Calculations with VASP at the SCAN level were carried out candidate by candidate to find which of 8 crystals of space group Fd-3m has a minimum direct gap of 4.4 eV within 0.1 eV. All calculations were carried out on structures that had been relaxed beforehand using r2SCAN. The table below gives the known mean atomic mass for all candidates.

```
candidate,mean atomic mass (u)
Sc2Si2O7,23
La2Zr2O7,52
La2Hf2O7,68
SnS2,61
La2Ti2O7,44
SnSe2,92
HfS2,81
Y2Ti2O7,35
```

In earlier results for crystals of space group Fd-3m, crystals with a higher mean atomic mass mostly had a smaller minimum direct gap, which guides the selection here.

1. The first candidate is SnSe2, with a calculated minimum direct gap of 0.7 eV.
2. With the result below the target, we turned to La2Ti2O7, whose mean atomic mass of 44 u is lower, and found 3.2 eV.
3. Since the result falls short of the target, we moved to a lower mean atomic mass and calculated Sc2Si2O7 (23 u), obtaining 4.4 eV.

The search therefore ends with this crystal, which is the one that was sought.